Adjusting the strain along [010] under uniaxial stress to reach a target minimum direct gap in Al6GaInN8 (Pm)

In this example, the strain along [010] under uniaxial stress is sought at which the minimum direct gap of Al6GaInN8 (Pm) reaches 3.714 eV, within 0.010 eV. The question is answered by calculations with HSE06@PBE in GPAW. The crystal structures used here had been relaxed beforehand with a different method, PBEsol. Runs are restricted to a fixed set of settings, namely -2.4, -1.2, 0, +1.2 and +2.4 %.

At 0 %, the first run gives 3.771 eV. Since the value is too high and the right direction is not yet known, a second run is made at +2.4 %. This gives 3.852 eV. From the last two runs, a straight line gives about -1.7 % for the target. The closest available setting, -1.2 %, is chosen, and 3.717 eV is found. The result is close enough to the target, 3.714 eV, and no further runs are needed. In total, three runs were made.

The table below summarises the runs described above, listed in the order in which they were performed.

```
strain (%)  minimum direct gap (eV)
0                             3.771
2.4                           3.852
-1.2                          3.717
```